Crystals of two elements with a given bulk modulus

The search seeks, among 14 crystals of two elements, one with a bulk modulus of 84 GPa to within 10 GPa, calculating each candidate in turn with LDA in VASP 6.6.1.

The table lists the volume per atom of each candidate as obtained in earlier calculations.

```
candidate           volume per atom (Å³)
LiMg (CsCl type)                   18.94
InAs (Pa-3)                        24.92
BePd (CsCl type)                   10.71
InP (R-3m)                         24.85
MgO (P4_2/mnm)                     12.03
NiPt3 (Cu3Au type)                 13.76
NiO (zinc blende)                  10.16
Si3Ge (R-3m)                       20.33
SiO2 (P4_12_12)                    14.10
KF (rock salt)                     17.26
TaAs (I4_1md)                      16.83
NbN (I4_1md)                       10.50
GeSn (rock salt)                   22.64
CrN (rock salt)                     7.96
```

Among crystals of two elements, a larger volume per atom has mostly gone with a lower bulk modulus in earlier results. The choice of candidates follows this rule.

Calculation begins with InAs, whose bulk modulus is 59 GPa. To raise the result, GeSn, with a smaller volume per atom of 22.64 Å³, is calculated next: 70 GPa. A straight line through the last two results puts the target at a volume per atom of about 19.74 Å³. Of those left, Si3Ge comes nearest (20.33 Å³) and gives 90 GPa. This crystal meets the criterion, and the search concludes after three runs.